**The lattice parameter a of crystals of space group P3m1 that contain arsenic: a targeted search**

We look for a crystal among 8 crystals of space group P3m1 that contain arsenic whose lattice parameter a is 4.3629 Å, to within 0.0300 Å. Each candidate is calculated separately with SevenNet-0, using SevenNet.

Before the search, the mean atomic mass of each candidate is available. The values are these:

```
candidate   mean atomic mass (u)
Cd2AsCl                     83.8
Ga3SbAsP                    72.8
AlGaAsN                     46.4
In2AsP                      83.9
AlGa2AsP2                   50.5
AlB3As2N2                   29.7
Ga3Bi2As                   117.0
Al2GaSb2As                  73.7
```

Previous results for crystals of space group P3m1 that contain arsenic suggest a rule we can use here: a higher mean atomic mass mostly comes with a larger lattice parameter a. We pick candidates accordingly. Run 1: AlGaAsN, which gives 3.6425 Å. That is too low, so a crystal with a higher mean atomic mass is next: In2AsP, with a mean atomic mass of 83.9 u. It gives 4.2794 Å. The result is below the target. We therefore choose a candidate with a higher mean atomic mass, namely Ga3Bi2As (117.0 u), and obtain 4.3534 Å. This value matches the target of 4.3629 Å, so the crystal is the one sought, and we stop here.